For Si3GeO8 (Cmmm), we search for the biaxial strain in the (010) plane that gives a band gap of 5.92 eV within 0.07 eV, calculating each setting with HSE06@PBE in GPAW. The crystal structures had been relaxed with PBE before these calculations. Keep in mind that calculations are available only at -3, -1.5, 0, +1.5 and +3 %, so the answer has to be one of these settings.

A first run at 0 % gives 5.57 eV.

Since the result lies below the target and a single run shows no trend, we add a run at −1.5 %. It gives 5.93 eV. That is close enough to the target of 5.92 eV, and the search ends after two runs.